Screening crystals of space group P4/mmm for a target volume per atom

Among 10 crystals of space group P4/mmm, I looked for one with a volume per atom of 10.454 Å³ within 0.200 Å³, calculating the volume per atom with vdW-DF-cx in SIESTA for one candidate at a time. The candidates and their known mean atomic masses are shown in the table below.

\begin{tabular}{lr}
\hline
candidate & mean atomic mass (u) \\
\hline
SrNb2PbO6 & 57.66 \\
AlAuO2 & 63.99 \\
AlCuO2 & 30.63 \\
Fe6NiPt & 73.61 \\
TaVW2 & 149.89 \\
TiTaW2 & 149.12 \\
Ba2TiPbO6 & 62.57 \\
RbSr3AsSe2 & 83.03 \\
AlAgO2 & 41.71 \\
CoNi & 58.81 \\
\hline
\end{tabular}

For crystals of space group P4/mmm, previous results indicate that the volume per atom is mostly larger when the mean atomic mass is higher. This guided my selection.

1. The first candidate was Fe6NiPt, for which I obtained a volume per atom of 12.035 Å³.
2. This is too high, so I turned to a crystal with a lower mean atomic mass: AlAuO2, whose mean atomic mass is 63.99 u. It gave 12.510 Å³.
3. The calculation for AlAuO2 departs from the rule of thumb, moving away from the target. Other factors besides the mean atomic mass evidently play a role. I proceeded with the search. Since the result is above the target, the next candidate was SrNb2PbO6, with a lower mean atomic mass of 57.66 u. This gave 13.246 Å³.
4. With SrNb2PbO6, the value went the wrong way, despite the rule of thumb. I conclude that the mean atomic mass is not all that counts, and I continued with the remaining candidates. Since the result is above the target, the next candidate was AlAgO2, with a lower mean atomic mass of 41.71 u. This gave 12.168 Å³.
5. That is too high. Moving to a lower mean atomic mass, I calculated AlCuO2, whose mean atomic mass is 30.63 u, and found 10.543 Å³.

This matches the target of 10.454 Å³ within the tolerance, so the search ended here after five runs.